To find a crystal with a Young's modulus of 24 GPa, within 4 GPa, among 12 crystals that contain lithium, we calculate the Young's modulus of the candidates one by one, with SevenNet-0 in SevenNet.

The following table lists the formation energy for each candidate, taken from earlier calculations.

| candidate | formation energy (eV/atom) |
|---|---|
| Na2LiAlF6 (Fm-3m) | -3.1248 |
| Li2TaNbSe6 (R3) | -0.7721 |
| Li3Al2Bi2 (C2/m) | -0.2175 |
| LiI3O8 (P-4) | -0.6415 |
| Li2SnTe3 (Cm) | -0.5546 |
| Li2Cu4BiAsO8 (P4mm) | -1.0827 |
| KLiTa2O6 (Cmmm) | -2.6485 |
| NaLiZn3Te4 (P-43m) | -0.5791 |
| KLiNb2Se4 (P-3m1) | -1.0366 |
| LiGa2 (P6/mmm) | -0.2753 |
| Li2AgAuO2 (Fmmm) | -1.0339 |
| Li4MgZnSiGeO8 (Pm) | -2.2673 |

Among crystals that contain lithium, a higher formation energy has mostly gone with a lower Young's modulus in earlier results. We use this to decide which candidate to try.

The search begins with Li4MgZnSiGeO8, whose Young's modulus turns out to be 106 GPa. That is too high, so we turn to a crystal with a higher formation energy: Li2AgAuO2, whose formation energy is -1.0339 eV/atom. It gives 51 GPa. From a linear estimate based on the last two results, the target lies at a formation energy of about -0.4284 eV/atom. The nearest remaining candidate, Li2SnTe3 with -0.5546 eV/atom, gives 16 GPa. A straight line through the last two results puts the target at a formation energy of about -0.6642 eV/atom. Of the remaining candidates, LiI3O8 comes nearest (-0.6415 eV/atom), and it gives 23 GPa. That matches the target of 24 GPa, so this crystal is the one sought.